### Reaching a target volume per atom in PtS (P4_2/mmc) through the share of Pt replaced by Pd

The question is at which share of Pt replaced by Pd the volume per atom of PtS (P4_2/mmc) reaches 19.02 Å³, within 0.01 Å³. I answered it with PET-OMat-S calculations in UPET. Runs are restricted to the following settings: 0, 25, 50, 75 and 100 %.

The first run is at 75 % and gives 19.25 Å³. The value is above the target. With a single point the direction is unknown, so I tried 50 % next, which gives 19.17 Å³.

A straight line through the last two runs reaches the target at about 3 %. The nearest available setting is 0 %, which gives 19.02 Å³. This is close enough to 19.02 Å³, and the search ends after three runs.